The aim is to find, among 9 crystals that contain potassium, one with a band gap of 4.879 eV, within 0.200 eV. Candidates are calculated one after another with PBE in VASP 6.6.1.

The candidates and their known mean atomic masses are as follows.

```
candidate      structure  mean atomic mass (u)
KNaAg2Se2             Cm                  72.6
KCl            rock salt                  37.3
KZnSb              P-6m2                  75.4
CsK3Cd2Hg2Sb4       P2/m                 113.6
K3CrAgSeO8          P3m1                  34.6
K2MgF4            I4/mmm                  25.5
KAsO2               R-3m                  36.5
K2OsI5Br            I4mm                 109.2
K4NaCl5             C2/m                  35.7
```

Among crystals that contain potassium, a higher mean atomic mass mostly goes with a smaller band gap, according to earlier results. The search uses this as a guide. The search starts with KZnSb, which gives 0.327 eV. The result is below the target. A crystal with a lower mean atomic mass is next, K2MgF4 at 25.5 u, and it gives 6.406 eV. A linear estimate through the last two points gives a mean atomic mass of about 38.0 u. The nearest candidate still untried is KCl, at 37.3 u, and it gives 5.044 eV. This crystal meets the target, which ends the search after three runs.